The minimum direct gap of crystals of space group C222 and the search for a target value

Among 8 crystals of space group C222, the aim was to find one with a minimum direct gap of 4.573 eV, within 0.090 eV. Each candidate was calculated separately with PBEsol in ABINIT. The table below lists the formation energy of each candidate, taken from earlier calculations.

```
candidate  formation energy (eV/atom)
HfTi3O8                         -3.25
SnC2O6                          -0.86
Ba2YTaF12                       -3.74
Ca2YTaF12                       -3.71
Sr2YTaF12                       -3.75
YTaPb2F12                       -3.14
Ge2SnO6                         -1.46
Ti2SnO6                         -2.44
```

For crystals of space group C222, earlier results had shown that a higher formation energy mostly went with a smaller minimum direct gap. The next candidate was chosen with this in mind.

The first calculation was for Ti2SnO6, and the result was 3.595 eV.

Since the result was below the target, I moved to a lower formation energy and took HfTi3O8 (-3.25 eV/atom). This gave 2.309 eV.

The result for HfTi3O8 moved away from the target, against the rule of thumb, which showed that the formation energy was not all that mattered. The search continued. To bring the value up, a candidate with a lower formation energy was needed. The choice was Sr2YTaF12, at -3.75 eV/atom, and its result was 4.602 eV.

This matched the target of 4.573 eV, and the search was stopped.